The question is at which strain along [0001] under uniaxial stress the band gap of GaAlAs2 (R3m) reaches 1.194 eV, within 0.010 eV. Calculations with r2SCAN+rVV10 in VASP 6.6.1 answer it. The geometries come from a prior relaxation with LDA. Calculations can be performed at -2.25, -1.5, -0.75 and 0 % and at no other setting.

At -0.75 %, the first run gives 1.380 eV.

The result lies above the target. The direction of change is not yet known. A second run follows at -1.5 %. It gives 1.292 eV.

A straight line through the last two runs reaches the target at about -2.34 %. The nearest available setting is -2.25 %. It gives 1.198 eV.

This matches the target of 1.194 eV closely enough. The search ends.

The following table gives every run described so far. The rows follow the order in which the runs were made.

| strain (%) | band gap (eV) |
|---|---|
| -0.75 | 1.380 |
| -1.5 | 1.292 |
| -2.25 | 1.198 |